## Selection by maximum atomic spin moment among crystals that contain vanadium

Target: a maximum atomic spin moment of 1.52 μB within 0.02 μB, among 11 crystals that contain vanadium. Each candidate is calculated in turn with r2SCAN+rVV10 in VASP. The crystal structures were relaxed beforehand with PBE+D3(BJ). Earlier calculations give the following values of density of states near the Fermi level for the candidates:

| candidate | structure | DOS within 0.2 eV of the Fermi level (states/eV per atom) |
|---|---|---|
| VPtTe2Se2 | P2/m | 0.40 |
| VWS4 | P-6m2 | 0.14 |
| TiVSeS3 | P3m1 | 0.16 |
| VWTe2S2 | P3m1 | 0.15 |
| VWSeS3 | P3m1 | 0.19 |
| V2Se3S | P3m1 | 0.14 |
| TiVS4 | P-3m1 | 0.24 |
| NbVS4 | P-6m2 | 0.53 |
| VPtSe2S2 | C2/m | 0.37 |
| VMoTe2S2 | P3m1 | 0.15 |
| HfVSe3S | Pm | 0.33 |

Among crystals that contain vanadium, those with a higher density of states near the Fermi level have mostly had a larger maximum atomic spin moment in earlier results, and the choice of candidates follows this.

First candidate: V2Se3S, giving 1.07 μB. The result is too low, so VPtTe2Se2 follows, with a higher density of states near the Fermi level of 0.40 states/eV per atom. It yields 1.75 μB. A straight line through the last two results puts the target at a density of states near the Fermi level of about 0.31 states/eV per atom. Of those left, HfVSe3S comes nearest (0.33 states/eV per atom) and gives 1.41 μB. A linear estimate from the last two results places the target near a density of states near the Fermi level of 0.35 states/eV per atom. The closest remaining candidate is VPtSe2S2, at 0.37 states/eV per atom, giving 1.44 μB. Search ended without a match after four runs. From the results and the search rule, the wanted crystal should have a density of states near the Fermi level between 0.37 states/eV per atom and 0.40 states/eV per atom, but no untried candidate falls in that range. Closest result: VPtSe2S2, at 1.44 μB.